To find which of 12 crystals of space group I-43m reaches a formation energy of −1.597 eV/atom to within 0.100 eV/atom, candidates were calculated in turn using PBEsol as implemented in Quantum ESPRESSO 7.5. The volume per atom of each candidate is known from earlier calculations and is listed in the following table.

| candidate | volume per atom (Å³) |
|---|---|
| Na3PSe4 | 23.8 |
| Na3SbS4 | 22.5 |
| Na3AsSe4 | 24.3 |
| Na3SbO3 | 15.3 |
| VTl3Se4 | 28.0 |
| Ca4Al6O13 | 14.8 |
| Sr4Al6O13 | 16.2 |
| Na3SbTe4 | 30.7 |
| Li3SbS4 | 19.1 |
| K3SbS4 | 27.9 |
| Na3SbSe4 | 25.4 |
| VTl3S4 | 25.6 |

Earlier results for crystals of space group I-43m show that those with a larger volume per atom mostly have a higher formation energy, and this trend guided the choice. A calculation for VTl3Se4, the first candidate, yields −0.483 eV/atom. Too high a value calls for a smaller volume per atom, so Na3SbS4, with 22.5 Å³, follows and gives −0.777 eV/atom. This is too high, so a crystal with a smaller volume per atom is taken next: Li3SbS4, with a volume per atom of 19.1 Å³. It gives −0.738 eV/atom. The outcome for Li3SbS4 runs counter to the expected trend, so the volume per atom cannot be the sole guide. As the value is above the target, Na3SbO3 is chosen next for its smaller volume per atom of 15.3 Å³, and it gives −1.562 eV/atom. This crystal is therefore the one that was sought, and the search ended there.